**Searching crystals with the zinc-blende structure for a target refractive index**

In this example we search 9 crystals with the zinc-blende structure for a refractive index of 1.755, allowing 0.040, and we calculate the refractive index of one candidate at a time with LDA in Quantum ESPRESSO. The crystal structures used here had been relaxed beforehand with PBEsol. Before starting, we list the band gap of each candidate, which is known from earlier calculations.

```
candidate  band gap (eV)
BP                 1.168
AlN                3.217
GeC                1.591
BeO                6.729
BeS                2.884
GaP                1.433
AlP                1.455
SiC                1.318
MgS                3.217
```

Earlier results for crystals with the zinc-blende structure show that those with a larger band gap mostly have a lower refractive index, and this guides our choice among the candidates.

For the first candidate, BP, the refractive index comes to 3.034. As the last result is too high, we pick BeO, whose band gap of 6.729 eV is larger, and find 1.763. Since this is within the tolerance of the target, this crystal is the one we were looking for.